Using r2SCAN+rVV10 in VASP, we will calculate the mean nearest-neighbour distance of 14 crystals that contain germanium one by one until we find one at 2.181 Å, allowing a deviation of 0.030 Å.

The following table shows the mean atomic mass of each candidate, known in advance.

| candidate | structure | mean atomic mass (u) |
|---|---|---|
| In2Ge2S5 | P-3m1 | 59.47 |
| Ge3SnSe4 | Pm-3m | 81.56 |
| Si6GeC5 | P3m1 | 25.10 |
| GeC | rock salt | 42.32 |
| Co2NiPtGe4 | Pm | 82.77 |
| SiGe5 | P3m1 | 65.21 |
| InGe2SbSe5 | R3m | 86.30 |
| InGe2SbS5 | P3m1 | 60.24 |
| GeSnBr2O2 | P4mm | 63.86 |
| SiGeSn2 | P-4m2 | 84.53 |
| GeS | Pnma | 52.34 |
| Ge3PbTe4 | Pm | 116.94 |
| WGe2 | I4/mmm | 109.70 |
| GeBi3SbTe7 | P3m1 | 142.88 |

For crystals that contain germanium, earlier results show a common pattern: when the mean atomic mass is higher, the mean nearest-neighbour distance is mostly larger as well. Let's use that to pick candidates.

The first candidate is GeSnBr2O2, and its mean nearest-neighbour distance comes out as 2.435 Å. Because the result is too high, we choose GeC, whose mean atomic mass of 42.32 u is lower. Its result is 2.169 Å. That value is close enough to the target of 2.181 Å, and this crystal is the one the search was after. It took two runs.